## Finding the biaxial strain in the (110) plane that gives AlSb (zinc blende) the wanted density

The aim is to locate the biaxial strain in the (110) plane for which AlSb (zinc blende) has a density of 4.26 g/cm³, accurate to 0.01 g/cm³, and VASP calculations at the PBEsol level serve this purpose. Only the settings -1.5, -0.75, 0, +0.75 and +1.5 % are accessible to the calculations, which restricts the comparison to these points.

A calculation at 0 % provides the starting value of 4.21 g/cm³.

The result so far was too low, and since stretching a crystal usually lowers its density, the next run used −0.75 %, which gave 4.25 g/cm³.

As this result falls within the tolerance around the target of 4.26 g/cm³, the search stopped at this point.